We have 14 crystals of space group R3m and want the one whose minimum direct gap is 0.444 eV, give or take 0.100 eV. Each candidate is calculated separately with PBEsol in VASP 6.6.1. Earlier calculations give the following volumes per atom for the candidates:

\begin{tabular}{lr}
\hline
candidate & volume per atom (Å³) \\
\hline
Al2O3 & 9.103 \\
Zn8TeSe7 & 23.073 \\
Pt4TeS7 & 21.432 \\
Zn4PbSe5 & 24.885 \\
Al2Ga3N5 & 11.011 \\
Si6GeSn & 21.892 \\
ScAlSb2O6 & 12.811 \\
Al3Ga4P7 & 20.264 \\
Al3B2N5 & 8.669 \\
Zn5Te4S & 26.157 \\
RbLiTa2O6 & 12.752 \\
MgGa3InCdO8 & 11.583 \\
Al3InAs2P2 & 22.867 \\
CuTeCN & 22.826 \\
\hline
\end{tabular}

Earlier results for crystals of space group R3m show that those with a larger volume per atom mostly have a smaller minimum direct gap. That is a useful guide when choosing the next candidate.

First up is ScAlSb2O6, with a minimum direct gap of 3.143 eV. That is too high, so the next candidate should have a larger volume per atom: Zn5Te4S, with 26.157 Å³. It gives 0.494 eV. So this crystal is the one, found after two runs.